The aim was to find the biaxial strain in the (0001) plane at which the mean nearest-neighbour distance of Ga4Ni3Pt (R3) reached 2.453 Å, within 0.001 Å. This was answered with PBE calculations in VASP. The set of settings was fixed in advance at 0, +0.5, +1 and +1.5 %, so runs could be made at these values only.

At +1.5 %, the first run gave 2.457 Å.

The next setting, +1 %, was chosen on the side indicated by the fact that stretching a crystal usually moves its atoms apart, as the value so far was too high. It gave 2.455 Å.

A straight line through the last two runs reached the target at about +0.50 %. The nearest setting available, +0.5 %, gave 2.453 Å.

This was within the tolerance, and the search ended after three runs.